Finding the shear strain between [100] and [010] that gives NbBiO4 (Pnna) a chosen effective hole mass

The task was to set the shear strain between [100] and [010] so that NbBiO4 (Pnna) had an effective hole mass of 2.276 mₑ, within 0.010 mₑ. Calculations with PBEsol in the unnamed code answered it. The available settings were 0, +1.5, +3 and +4.5 %. No others could be used.

The first run was at 0 %. It gave 2.246 mₑ. The first run had used the setting at one end of the range. Its result was too low. Only settings on one side were left. The next was +1.5 %. It gave 2.281 mₑ. This lay within the tolerance of the target, so we stopped.